Adjusting biaxial strain in the (010) plane to reach a target minimum direct gap in Mg3ZnO4 (Pmm2)

Target for this search: a minimum direct gap of 2.900 eV for Mg3ZnO4 (Pmm2), within 0.006 eV, set by choosing the biaxial strain in the (010) plane. The runs are done with PBE in CP2K 2026.2. All structures come from an earlier relaxation with PBEsol. At present, the calculations can be carried out at -1.5, -0.75, 0, +0.75 and +1.5 % only.

At -1.5 %, the first result is 2.963 eV.

Starting from an end setting gave a result that is too high. The search therefore proceeds in the one direction left open, to 0 %, where the result is 2.902 eV.

That is close enough to 2.900 eV, and the search stops after two runs.